At which biaxial strain in the (001) plane does the in-plane stress of Sr4V3O10 (I4/mmm) come to 1.324 GPa, within 0.300 GPa? Calculations with PBE, run in VASP, are used to settle this. The available settings are -1, -0.5, +0.5 and +1 %, and runs at any other setting are not possible.

The initial run is made at +1 % and returns 2.617 GPa.

It is known that more stretching needs more tensile stress. With the value so far too high, the workflow continues on the side this indicates and calculates -0.5 %, which yields -1.354 GPa.

From the last two points, a linear estimate places the target at roughly +0.51 %. The run at +0.5 %, the closest setting on offer, returns 1.219 GPa.

This result lies within the tolerance around the target of 1.324 GPa, so the search stops here after three runs.